To establish the pressure that gives CuPt (P4/mmm) a mean nearest-neighbour distance of 2.651 Å (tolerance 0.003 Å), a series of PET-OMat-S calculations was performed with UPET. Runs are available at 0, 3, 6, 9 and 12 GPa and at no other settings.

The first run was performed at 0 GPa and gave 2.666 Å.

The next setting, 6 GPa, was selected on physical grounds: the value so far was too high, and pressure usually brings the atoms closer together. This run gave 2.636 Å.

A linear estimate based on the last two runs places the target near 3.0 GPa. We therefore calculated at 3 GPa, the closest available setting, and obtained 2.650 Å.

With this value inside the tolerance, the search was concluded.